The volume per atom of NaCuSe (P4/nmm) depends on the strain along [110] under uniaxial stress, and the task is to find the setting at which it equals 18.528 Å³ within 0.008 Å³. All calculations use PBEsol in VASP 6.6.1. Runs can be carried out only at -1, 0, +1 and +2 %, so the answer has to be found among these settings.

The first calculation, at 0 %, gives 18.410 Å³.

Stretching a crystal usually gives it more volume, as is known from physics. With the current value too low, this fixes the side on which the next setting lies, and +1 % was therefore run. Its result was 18.471 Å³.

By a linear estimate from the two most recent runs, the target lies at about +1.9 %. The calculation at the nearest available setting, +2 %, gives 18.529 Å³.

This result lies close enough to the target, so no further runs are needed.